A search through crystals that contain oxygen for a specific maximum zone-centre phonon frequency without LO shift

We have 9 crystals that contain oxygen and want the one whose maximum zone-centre phonon frequency without LO shift is 540 cm⁻¹, give or take 8 cm⁻¹. Each candidate is calculated separately with MACE-MPA-0 in MACE.

The table below gives the known mean atomic mass of each candidate.

| candidate | mean atomic mass (u) |
|---|---|
| La2ScTiO6 (Fm-3m) | 46.7 |
| PbZrO3 (Amm2) | 69.3 |
| KLaZr2O6 (I-42m) | 45.6 |
| Sr2PtS2O2 (Imm2) | 66.6 |
| Sr2HfTaO6 (P4/mcc) | 63.1 |
| Mg2ScAl3O8 (R-3m) | 21.6 |
| Ti3NO3 (R-3m) | 29.4 |
| RbBiO2 (R-3m) | 81.6 |
| LuNbSi2O8 (I-4m2) | 37.7 |

Among crystals that contain oxygen, a higher mean atomic mass has mostly gone together with a lower maximum zone-centre phonon frequency without LO shift in earlier results, and we can use that to pick candidates. First up is Mg2ScAl3O8, with a maximum zone-centre phonon frequency without LO shift of 690 cm⁻¹. Too high. A higher mean atomic mass should help, so LuNbSi2O8 is next, with a mean atomic mass of 37.7 u, and it gives 1000 cm⁻¹. That goes against the rule of thumb: LuNbSi2O8 is further from the target, so the mean atomic mass alone doesn't decide it. We are above the target, so I chose RbBiO2, which has a higher mean atomic mass (81.6 u). The calculation gives 358 cm⁻¹. A straight line through the last two results puts the target at a mean atomic mass of about 69.2 u. Of the remaining candidates, PbZrO3 comes nearest (69.3 u), and it gives 537 cm⁻¹. So this crystal is the one, found after four runs.